# Searching among crystals of space group C2/m for a crystal with a chosen minimum direct gap

Target for this search: a minimum direct gap of 1.28 eV, within 0.05 eV, among 9 crystals of space group C2/m. Candidates are calculated in turn with vdW-DF in SIESTA. The crystal structures used here had been relaxed beforehand with PBEsol.

For all candidates the mean atomic mass is known in advance, as the table shows.

```
candidate  mean atomic mass (u)
YScN2                        40
Pb5Te2Se3                   153
MgSiO3                       20
AlInSe3                      76
ScGaN2                       36
ScInN2                       47
TaNbO5                       51
ScAlN2                       25
In2CuAuO4                    69
```

For crystals of space group C2/m, earlier results indicate that minimum direct gap mostly falls where mean atomic mass is higher. The search uses this to pick candidates.

1. Starting with In2CuAuO4, the calculation gives 0.45 eV.
2. The value lies below the target. A candidate with a lower mean atomic mass is needed. ScInN2, at 47 u, gives 1.27 eV.

The search is complete after two runs, since this crystal meets the target.